At which pressure does the maximum zone-centre phonon frequency without LO shift of LiZnN (half-Heusler) reach 504.69 cm⁻¹, within 4.00 cm⁻¹? We answer this with calculations using PBEsol in Quantum ESPRESSO 7.5. The available settings are 0, 5, 10 and 15 GPa. Values between them cannot be run.

Starting at 0 GPa, the calculation gives 480.85 cm⁻¹. The result of the first run, made at the edge of the range of settings, was below the target. This leaves settings on one side only. Of these, 5 GPa is run next, with the result 505.14 cm⁻¹. No further runs are needed, because this value is within the tolerance. In total, the search took two runs. Interpolated between the runs, the setting that gives exactly 504.69 cm⁻¹ is about 4.91 GPa.